I look for a Young's modulus of 155.50 GPa, within 8.00 GPa, among 13 crystals of three elements. Each candidate is calculated separately with MACE-MPA-0 in MACE 0.3.16.

From previous calculations, the candidates have the following volumes per atom:

<table>
<tr><th>candidate</th><th>structure</th><th>volume per atom (Å³)</th></tr>
<tr><td>NiPt6Si</td><td>P4/mmm</td><td>14.67</td></tr>
<tr><td>InCoSn2</td><td>P-6m2</td><td>22.36</td></tr>
<tr><td>Ta4Al11Rh</td><td>C222</td><td>15.38</td></tr>
<tr><td>Nb6InPb</td><td>Pm-3</td><td>19.23</td></tr>
<tr><td>Ga3SbAs2</td><td>P3m1</td><td>25.71</td></tr>
<tr><td>Hg6SeS5</td><td>P3m1</td><td>27.77</td></tr>
<tr><td>Al3Ni2Cu</td><td>Cmmm</td><td>12.28</td></tr>
<tr><td>Al3In3Ni4</td><td>P2/m</td><td>16.00</td></tr>
<tr><td>HfTaSi</td><td>Pnma</td><td>17.45</td></tr>
<tr><td>ScNbB4</td><td>Pmmm</td><td>9.64</td></tr>
<tr><td>Zr6ZnSb2</td><td>P-62m</td><td>21.76</td></tr>
<tr><td>LaAl3O6</td><td>R3</td><td>10.31</td></tr>
<tr><td>WGeSn</td><td>C2/m</td><td>17.21</td></tr>
</table>

I rely on a trend seen in earlier results for crystals of three elements: a larger volume per atom usually means a lower Young's modulus.

First candidate: WGeSn. Result: 209.26 GPa.

Too high. Moving to a larger volume per atom, the next choice is Nb6InPb (19.23 Å³), which yields 150.21 GPa.

This is the crystal I was looking for.